**A target ionisation energy among films that contain gallium**

Task: find, among 12 films that contain gallium, a crystal whose ionisation energy is 6.0 eV (tolerance 0.1 eV). Method: LDA, program: GPAW, one candidate per run. The geometries come from an earlier relaxation with r2SCAN. Earlier calculations give the band gap for each candidate, as listed below.

| candidate | crystal structure | film | band gap (eV) |
|---|---|---|---|
| GaTlSe2(100) | I4/mcm | 4.0 Å | 0.81 |
| Ga2InSbAs2(11-20) | P3m1 | 4.3 Å | 1.33 |
| LiGaO2(100) | Pna2_1 | 8.1 Å | 1.94 |
| Ga2O3(0001) | R-3c | 6.7 Å | 3.04 |
| AlGa2Sb2As(11-20) | P3m1 | 8.5 Å | 0.78 |
| GaIn2SbAs2(010) | Imm2 | 6.4 Å | 0.27 |
| GaAlN2(11-20) | P3m1 | 7.9 Å | 2.14 |
| Ga3Sb2P(100) | Imm2 | 8.3 Å | 0.81 |
| Al2GaN3(11-20) | P-3m1 | 8.7 Å | 0.60 |
| AlGa2SbAs2(11-20) | P3m1 | 4.1 Å | 1.47 |
| GaInS3(100) | C2/m | 8.0 Å | 1.30 |
| AlGa2P3(100) | C2 | 5.8 Å | 0.48 |

Earlier results for films that contain gallium show that those with a larger band gap mostly have a higher ionisation energy. This guides the choice of the next candidate.

1. The first candidate is Ga3Sb2P(100). Its ionisation energy comes out at 5.0 eV.
2. Too low, so a larger band gap is chosen: LiGaO2(100), at 1.94 eV. Result: 6.0 eV.

This crystal meets the target 6.0 eV within the tolerance, so it is the one sought. The search ends after two runs.